Determination of the strain along [001] under uniaxial stress that yields a prescribed volume per atom in ZrHfN2 (C2/m)

A sequence of runs with PET-MAD-S 1.6 in UPET is carried out to identify the strain along [001] under uniaxial stress at which the volume per atom of ZrHfN2 (C2/m) equals 11.851 Å³ within 0.020 Å³. The settings considered here are restricted to -3, -1.5, 0, +1.5 and +3 %.

The search is begun at 0 %, where 11.779 Å³ is found. It is known that stretching a crystal usually gives it more volume. With the current value too low, the calculation was therefore repeated at +3 %, which yielded 12.018 Å³. From a straight line through the two most recent results, the target is expected at about +0.9 %. The run is made at +1.5 %, the nearest available setting, and gives 11.899 Å³. The results for 0 % and +1.5 % lie on either side of 11.851 Å³, and no other settings are available between them. Since both miss the tolerance, the search is concluded without success. The closer result, 11.899 Å³, belongs to +1.5 %, and a linear estimate places the target near +0.9 %.